The task is to find the biaxial strain in the (010) plane at which Cd4PbSe5 (Imm2) has a minimum direct gap of 1.989 eV, to within 0.006 eV. I use HSE06@PBE in GPAW 26.7.0 for the runs. The geometries come from a prior relaxation carried out with PBE. Only the following settings can be used for a run: -0.75, 0, +0.75 and +1.5 %.

Starting at +0.75 %, I get 1.908 eV.
Since the result is too low and one point does not show the direction, I add a run at 0 %. It yields 1.949 eV.
A straight line through the last two runs reaches the target at about -0.73 %. The nearest available setting is -0.75 %, which gives 1.991 eV.
The value is within the tolerance, which completes the search in three runs.